Using PET-OMAD-S in UPET 0.3.1, runs on Zr2HfNb2N5 (I4mm) are made at several values of pressure until the volume per atom comes to 10.46 Å³, within 0.04 Å³. It should be recorded that runs were possible at 0, 5, 10 and 20 GPa and at no other settings.

A first calculation was made at 10 GPa. It gave 10.80 Å³. Since the value so far is too high and pressure lowers the volume per atom, the search continued with 20 GPa. This run gave 10.48 Å³. The target is thus met within the tolerance, and the search concludes.